## Finding the share of Sn replaced by Hf that gives SnO2 (Pbcn) the wanted volume per atom

We want the share of Sn replaced by Hf at which SnO2 (Pbcn) has a volume per atom of 12.29 Å³, within 0.01 Å³. The calculations for this are done with MACE-MPA-0 in MACE. We can only run the calculations at the following settings: 0, 25, 50, 75 and 100 %. Values in between are not available.

At 75 %, the first calculation gives 12.41 Å³.

The result is too high, but a single run does not show which way to move. A second run at 100 % gives 12.44 Å³.

That moved the value away from the target. So we turn around and try 50 %, which gives 12.36 Å³.

The linear estimate from the last two runs is about 6 %. The closest setting we can use is 0 %, which gives 12.29 Å³.

That is close enough to the target of 12.29 Å³, so the search stops here after four runs.